Finding the biaxial strain in the (10-10) plane at which GaIn3Se4 (P3m1) reaches a target density

For GaIn3Se4 (P3m1), the biaxial strain in the (10-10) plane is sought at which the density equals 5.562 g/cm³ to within 0.020 g/cm³. The runs use PBE+D3(BJ) in the unnamed code. Calculations can be done at -2, -1, 0, +1 and +2 % and at no other setting.

A first calculation at +1 % yields 5.322 g/cm³. It is known that stretching a crystal usually lowers its density. With the current value too low, the search continues at 0 %, which yields 5.402 g/cm³.

By a linear estimate from the last two runs, the target lies at about -2.0 %. The next run is at -2 %, the nearest available setting, and gives 5.564 g/cm³. With this value the target of 5.562 g/cm³ is met, and no further run is needed.